This search seeks the biaxial strain in the (0001) plane for which ZrRuSi (P-62m) has a density of 7.894 g/cm³, with a tolerance of 0.010 g/cm³. Each run is a PET-OMAD-S calculation performed in UPET 0.3.1. Calculations are available only at the following settings: -3, -2, -1 and 0 %.

The search begins at 0 %, where the result is 7.840 g/cm³.

So far the value is too low. It is known that stretching a crystal usually lowers its density. The search therefore moves to -2 %, and the result is 7.972 g/cm³.

According to a linear estimate based on the last two runs, the target should be met at about -0.8 %. At -1 %, the nearest setting that can be used, the result is 7.893 g/cm³.

The target of 7.894 g/cm³ is thereby met within the tolerance, and the search stops here.